This part of the report searches for the biaxial strain in the (001) plane that gives Ba2ZrS4 (I4/mmm) a volume per atom of 26.780 Å³, within 0.040 Å³, based on calculations with PET-OMAD-S in UPET 0.3.1. Only the settings -1, -0.5, 0, +0.5 and +1 % were available for the runs.

At 0 %, the first calculation gives 27.088 Å³.

It is known that stretching a crystal usually gives it more volume. As the current value was too high, this pointed towards −0.5 %, and that run returned 26.891 Å³.

From a linear estimate based on the last two runs, the target should be reached at about −0.78 %. Running at the nearest available setting, −1 %, gives 26.694 Å³.

Neither −1 % nor −0.5 % meets the tolerance, although the target of 26.780 Å³ lies between their results and the two settings are neighbours. The closest result is 26.694 Å³, from −1 %. Drawing a straight line between both results gives about −0.78 % for the target.